## Finding a crystal with a wanted Debye temperature among crystals that contain sulfur

A Debye temperature of 221.33 K, within 8.00 K, is wanted from one of 8 crystals that contain sulfur. Calculations with r2SCAN in VASP 6.6.1 test the candidates one after another.

The volume per atom of every candidate is known from earlier calculations. The table lists them.

| candidate | volume per atom (Å³) |
|---|---|
| Sn4S7O (R3m) | 22.428 |
| TlCuS2 (P-4m2) | 22.300 |
| Ca2SeS (P4/mmm) | 24.723 |
| MgS (NiAs type) | 17.585 |
| Au2S (Pn-3m) | 24.478 |
| MgCdSeS (Pmm2) | 25.666 |
| MnS (R-3m) | 17.232 |
| In2CdS4 (I-4) | 26.171 |

Earlier results for crystals that contain sulfur link the two properties: a larger volume per atom usually means a lower Debye temperature. We use this to choose.

First comes Au2S, with a result of 74.05 K. This lies below the target. We move to a smaller volume per atom and pick TlCuS2 (22.300 Å³). It gives 226.65 K. This is the crystal we looked for.